Using PET-MAD-S 1.6 in UPET 0.3.1, the thickness of a film with (11-20) faces was adjusted from run to run to bring the mean nearest-neighbour distance of ZnCd3Se4 (P3m1) to 2.5025 Å, within 0.0020 Å. The available settings are limited to 4.2, 6.3, 8.4 and 10.5 Å.

A first calculation at 8.4 Å returns 2.5266 Å. As the result exceeds the target and one run cannot indicate the way to go, a further calculation is done at 6.3 Å, with a result of 2.5259 Å.

Moving further in the same direction, to 4.2 Å, gives 2.5031 Å. This is within the tolerance of the target, so the search ends here.